### Which of the films with (010) faces that contain selenium reaches the wanted ionisation energy?

Among 12 films with (010) faces that contain selenium, we look for an ionisation energy of 4.757 eV within 0.040 eV, running PBEsol calculations in Quantum ESPRESSO for one candidate at a time.

The following table collects the mean nearest-neighbour distance of the candidates from earlier calculations.

| candidate | crystal structure | film | mean nearest-neighbour distance (Å) |
|---|---|---|---|
| ZnCd3Se4(010) | Cm | 6.3 Å | 2.50 |
| Zn5TeSe3S(010) | Imm2 | 6.0 Å | 2.39 |
| Cd3SeS2(010) | Imm2 | 12.6 Å | 2.50 |
| Pb6Te3Se2S(010) | C2/m | 13.2 Å | 2.90 |
| Sb4Te3Se3(010) | C2/m | 6.2 Å | 2.75 |
| K3Se2Cl3O7(010) | – | 8 Å, Se at the surface | 1.82 |
| Cd3Te2Se(010) | Imm2 | 20.2 Å | 2.69 |
| Hg5Te4Se(010) | Cm | 4.6 Å | 2.69 |
| PdSeS(010) | P2_1/c | 5.7 Å | 2.26 |
| Zn3Hg2SeS4(010) | Imm2 | 7.9 Å | 2.34 |
| Pb2TeSe(010) | Pmc2_1 | 15.0 Å | 2.95 |
| Zn2Cd2TeSe3(010) | Cm | 4.2 Å | 2.45 |

Earlier results for films with (010) faces that contain selenium show that those with a larger mean nearest-neighbour distance mostly have a lower ionisation energy, and this guides the choice.

We start with Cd3SeS2(010), which gives 5.770 eV.

To bring the value down, we take Pb2TeSe(010), a crystal with a larger mean nearest-neighbour distance of 2.95 Å. The result is 3.713 eV.

The linear estimate through the last two points is a mean nearest-neighbour distance of 2.72 Å. The nearest candidate still open is Sb4Te3Se3(010), with 2.75 Å. The result is 4.774 eV.

With this result the crystal matches 4.757 eV, and the search stops after three runs.